Setting the density of states near the Fermi level of ZrTiN2 (P-6m2) through adjustment of the thickness of a film with (11-20) faces

This section determines, by LDA calculations in CP2K, the thickness of a film with (11-20) faces that brings the density of states near the Fermi level of ZrTiN2 (P-6m2) to 0.537 states/eV per atom with a tolerance of 0.008 states/eV per atom. Note on method: the structures were relaxed with r2SCAN ahead of, and independently of, the calculations reported here. Calculations can be run only at the following settings: 4.6, 6.1, 7.6 and 9.1 Å.

Run one is made at 4.6 Å and gives 0.732 states/eV per atom. The first run was made at one end of the range of settings, and its value came out too high. Only settings on one side of it therefore remain, so 6.1 Å was run next, giving 0.540 states/eV per atom. This falls within tolerance, so the search is complete after two runs.